Volume per atom as the selection criterion among crystals that contain indium

This search looked for a volume per atom of 30.99 Å³, within 0.50 Å³, among 10 crystals that contain indium. The volume per atom was computed candidate by candidate with PBE in VASP.

For all candidates, the mean atomic mass was known beforehand:

| candidate | structure | mean atomic mass (u) |
|---|---|---|
| AlGa2In9As12 | Cm | 87.5 |
| AlIn4Sb5 | Cm | 109.5 |
| In4AsP3 | P-43m | 78.4 |
| Sc4AlInRu2 | Pmmm | 65.5 |
| In4SbAs3 | Cm | 100.7 |
| Ga2InSbAs2 | Cm | 87.6 |
| Ga3InSb3As | P3m1 | 95.5 |
| AlGa2InP4 | P-42m | 50.6 |
| La2InAgAu4 | R-3m | 161.0 |
| Al2InBP4 | Pm | 37.9 |

Among crystals that contain indium, a higher mean atomic mass had mostly gone with a larger volume per atom in earlier results. The search used this as a guide, within crystals that contain indium only. First, Ga2InSbAs2 was calculated. Its volume per atom came out as 27.67 Å³. The result lay below the target. The next candidate, AlIn4Sb5, had a higher mean atomic mass (109.5 u) and gave 35.11 Å³. A straight line through the last two results put the target at a mean atomic mass of about 97.4 u. Of the remaining candidates, Ga3InSb3As came nearest (95.5 u) and gave 30.03 Å³. A straight line through the two latest results set the target near a mean atomic mass of 98.1 u, so In4SbAs3, at 100.7 u, was calculated next. It gave 31.28 Å³. With this result inside the tolerance, the crystal was identified and no further candidates were examined. The search used four runs.